Calculations with PBE in VASP are used to determine the biaxial strain in the (0001) plane at which the mean nearest-neighbour distance of AlGa2As2P (P3m1) equals 2.439 Å, within 0.001 Å. Calculations can be carried out at the following settings only: -1, -0.5, 0, +0.5 and +1 %.

The first run, at 0 %, gives 2.432 Å.

The next setting is fixed by the observation that stretching a crystal usually moves its atoms apart. As the present value is too low, the run is made at +0.5 %. It gives 2.437 Å.

The change was in the right direction but too small. A run at +1 %, further along, yields 2.443 Å.

No setting meets the tolerance. The neighbouring settings +0.5 % and +1 % give results on either side of 2.439 Å, and the nearer of them, from +0.5 %, is 2.437 Å. Linear interpolation between the two places the target at about +0.67 %.

A summary of all runs is given in the following table, arranged in the order in which they were made.

| strain (%) | mean nearest-neighbour distance (Å) |
|---|---|
| 0 | 2.432 |
| 0.5 | 2.437 |
| 1 | 2.443 |